Finding the share of Al replaced by Ga that gives LiAlO2 (R3m) the mean nearest-neighbour distance we want

Suppose we want the mean nearest-neighbour distance of LiAlO2 (R3m) to be 1.857 Å, give or take 0.003 Å. What share of Al replaced by Ga is needed? Calculations with MACE-MPA-0, using MACE, will tell us. Runs are possible at 0, 33.3, 66.7 and 100 %, and at no other settings in between or beyond these.

We begin at 33.3 %, which gives 1.801 Å. That is too low, and a single run cannot tell us which way to go, so we make a second run at 0 %. It gives 1.790 Å. The result moved away from the target, so we turn round and try 100 %, which gives 1.857 Å. That falls within the tolerance, and the search is complete.